I looked for an ionisation energy of 7.18 eV, within 0.20 eV, among 10 films that contain rubidium. Each candidate was calculated in turn, using HSE06@PBE in GPAW. I didn't relax the structures with the method used here. They had been relaxed with PBE beforehand.

The table lists the band gap of every candidate. These values come from earlier calculations.

| candidate | crystal structure | film | band gap (eV) |
|---|---|---|---|
| RbLaO2(11-20) | R-3m | 5.6 Å | 2.698 |
| CsRbGa2S4(100) | C2 | 17.7 Å | 3.605 |
| CsRbF2(11-20) | R-3m | 4.2 Å | 6.317 |
| RbF(001) | rock salt | 8.6 Å | 6.742 |
| CsRbGeF6(110) | F-43m | 6.4 Å | 8.241 |
| Rb2KI3(001) | – | 11 Å, Rb at the surface | 4.801 |
| CsRbH2(11-20) | R-3m | 6.6 Å | 2.726 |
| RbKS(111) | – | 9 Å, K at the surface | 2.756 |
| RbNaS(111) | – | 9 Å, Na at the surface | 2.523 |
| RbKY2F8(11-20) | – | 8 Å, Rb at the surface | 8.413 |

Earlier results for films that contain rubidium show that those with a larger band gap mostly have a higher ionisation energy. I used that to pick the next candidate.

1. RbNaS(111) came first, with a result of 4.87 eV.
2. That falls short. A crystal with a larger band gap should help, so I ran Rb2KI3(001), whose band gap is 4.801 eV. It gave 6.17 eV.
3. From the last two results, a linear estimate suggests a band gap of about 6.571 eV. So I ran RbF(001), whose band gap of 6.742 eV is closest. That gave 7.46 eV.
4. A linear estimate from the last two results points to a band gap near 6.321 eV. The closest remaining candidate is CsRbF2(11-20) (6.317 eV). The result was 7.12 eV.

This one fits, so I stopped here.